## Finding the thickness of a film with (10-10) faces that gives MgTe (NiAs type) a chosen band gap

Which thickness of a film with (10-10) faces gives MgTe (NiAs type) a band gap of 1.87 eV, within 0.02 eV? To find out, we calculate the band gap with r2SCAN in the unnamed code at several settings. We can carry out runs at 7.2, 10.9, 14.5 and 18.1 Å and at no other settings.

The search opens with a run at 14.5 Å, which gives 1.75 eV. The value is too low, but from one run we cannot tell the direction. So we try 10.9 Å, which gives 1.88 eV. This meets the tolerance, and no further runs are needed.